At what strain along [001] under uniaxial stress does the density of NaHfCuSe3 (Pnma) come to 6.360 g/cm³? A result within 0.005 g/cm³ is accepted, and each run is made with PBEsol in GPAW 26.7.0. It is assumed that runs are possible at 0, +1.2, +2.4 and +3.6 % and at no other settings.

First, the calculation is carried out at 0 %. The result is 6.430 g/cm³.

It is known that stretching a crystal usually lowers its density. With the current value too high, the setting is therefore moved to +1.2 %, and 6.396 g/cm³ is obtained.

A straight-line estimate from the last two runs gives approximately +2.5 %. The nearest possible setting, +2.4 %, is taken, and a value of 6.362 g/cm³ results.

The target of 6.360 g/cm³ is thus met within the tolerance, and the search is complete after three runs.

All runs described above are listed below in the order in which they were carried out.

\begin{tabular}{lr}
\hline
strain (\%) & density (g/cm³) \\
\hline
0 & 6.430 \\
1.2 & 6.396 \\
2.4 & 6.362 \\
\hline
\end{tabular}